Finding the biaxial strain in the (110) plane that gives CuCl (zinc blende) a chosen maximum zone-centre phonon frequency without LO shift

For CuCl (zinc blende), which biaxial strain in the (110) plane gives a maximum zone-centre phonon frequency without LO shift of 221.30 cm⁻¹, within 0.40 cm⁻¹? We answer this with calculations in tblite, using GFN1-xTB. Only the settings -1.5, -0.75, 0, +0.75 and +1.5 % are available for calculation.

The first run, at -1.5 %, gives 224.96 cm⁻¹. With the first setting already at the limit of the range and its result too high, every remaining candidate lies on one side. Next in line is -0.75 %, with a result of 221.34 cm⁻¹. The value lies inside the tolerance, so the search finishes with two runs.